# Finding a crystal with a set density among crystals of two elements

Here the question was which of 13 crystals of two elements reaches a density of 6.4 g/cm³, to within 0.3 g/cm³. The candidates were done one after another with PBE in VASP. The table below gives the mean atomic mass of each candidate, which was known in advance.

```
candidate,mean atomic mass (u)
SnTe (Immm),123
TbMo (CsCl type),127
Ga2Si (Pn-3m),56
Be2S (I4cm),17
Al2Cu (antifluorite),39
Ca3B (I4/mmm),33
KNb3 (Cu3Au type),79
BeAs3 (P6_3/mmc),58
ScBi2 (P6/mmm),154
Li2Cd (Fd-3m),42
B2F3 (R-3m),16
Al5Cl2 (P4/mmm),29
MoC4 (Pm-3m),29
```

Among crystals of two elements, a higher mean atomic mass has mostly gone with a higher density in earlier results. I used that to guide the choice.

The search begins with Al2Cu. Its density is 4.0 g/cm³. This is less than the target, which points toward a higher mean atomic mass. KNb3, with 79 u, gives 6.3 g/cm³. This crystal is the answer, since its result is within the tolerance of the target.